The target is a strain normal to the plane of -0.757 % for HgCdSe2 (P-4m2), within 0.100 %. I varied the biaxial strain in the (001) plane and calculated each setting with r2SCAN in VASP. The settings available to me are -1, -0.5, +0.5 and +1 %, and nothing in between.

I started at -0.5 %. That gives 0.742 %.
Right now the value is too high. Since a crystal that is stretched in a plane usually gets thinner across it, I moved to +0.5 %. The value there is -0.753 %.
This is close enough to -0.757 %. The search ends after two runs.